The aim here is to identify, among 10 crystals that contain tin, a crystal whose band gap equals 1.000 eV within 0.100 eV. Candidates are calculated one after another with PBE+D3(BJ) in Quantum ESPRESSO. The structures used here are those obtained from a previous relaxation with PBEsol. Known values of the mean atomic mass for all candidates are collected in the table below.

| candidate | structure | mean atomic mass (u) |
|---|---|---|
| MgGaInSnN4 | Pm | 47.9 |
| Sn2P2IBr | Cm | 84.4 |
| MgGa2SnN4 | Pm | 42.3 |
| CdCu2SnSe4 | I-42m | 84.3 |
| ZnSnAs2 | I-42d | 83.5 |
| SnSiO4 | P2_1 | 35.1 |
| SnC | wurtzite | 65.4 |
| SnSiO4 | F-43m | 35.1 |
| SiSnS4 | I-4 | 45.8 |
| SnO2 | P1 | 50.2 |

Earlier results for crystals that contain tin show that those with a higher mean atomic mass mostly have a smaller band gap, and this guides the choice of candidates.

The search begins with SnSiO4 (P2_1), whose band gap is calculated to be 2.517 eV.

Being too high, this value points to a crystal with a higher mean atomic mass. SnO2, with 50.2 u, is calculated next and gives 2.341 eV.

To lower the result, the search moves to a higher mean atomic mass, selecting ZnSnAs2 (83.5 u). The value obtained is 0.000 eV.

On a linear estimate, the target should be met at a mean atomic mass near 69.3 u. SnC, with a mean atomic mass of 65.4 u, is the nearest of the remaining crystals and gives 1.026 eV.

This crystal thus satisfies the criterion, and the search ends here.